Adjusting the pressure to set the lattice parameter c of KCdCO3F (P-6m2)

In this section, the pressure was sought at which the lattice parameter c of KCdCO3F (P-6m2) reached 4.3896 Å to within 0.0050 Å. The runs were made with r2SCAN in VASP. No settings other than 0, 1.5, 3 and 6 GPa could be used for the runs.

The value obtained in the first run, at 0 GPa, was 4.4356 Å. So far the result had been too high. It is known that pressure usually shortens the lattice parameters. The search therefore moved to 1.5 GPa, and this gave 4.4050 Å. The last step had gone the right way but not far enough, so the next run went further, to 6 GPa, and gave 4.3295 Å. A straight line through the last two runs reached the target at about 2.4 GPa. The nearest available setting was 3 GPa, which gave 4.3775 Å. 1.5 GPa and 3 GPa were neighbouring settings, and the target of 4.3896 Å lay between their results, yet neither came within the tolerance. The closer was 3 GPa, with 4.3775 Å. A straight line between the two results reached the target at about 2.3 GPa.